# Pressure and the lattice parameter a of AlInAs2 (R3m)

This search determines the pressure that brings the lattice parameter a of AlInAs2 (R3m) to 4.126 Å (tolerance 0.007 Å). Each run is a MACE-MPA-0 calculation in MACE 0.3.16. Runs are available only at 0, 2, 4 and 8 GPa.

The first run, at 0 GPa, gives 4.205 Å. The last result is too high. Given that pressure usually shortens the lattice parameters, the search continues with 4 GPa. The result there is 4.126 Å. The search is complete after two runs, since this value is within the tolerance.